A value of the strain along [110] under uniaxial stress is sought for which SiC (zinc blende) has a density of 3.18 g/cm³, within 0.01 g/cm³. The density is calculated with r2SCAN using GPAW 26.7.0. Runs are limited to the following settings: -2, -1, 0, +1 and +2 %.

The first run, at -1 %, gives 3.23 g/cm³.

A value that is too high has been obtained up to this point. Given that stretching a crystal usually lowers its density, the next run is made at +1 %. The result is 3.18 g/cm³.

The tolerance is met, and no further runs are needed. In all, two runs were made.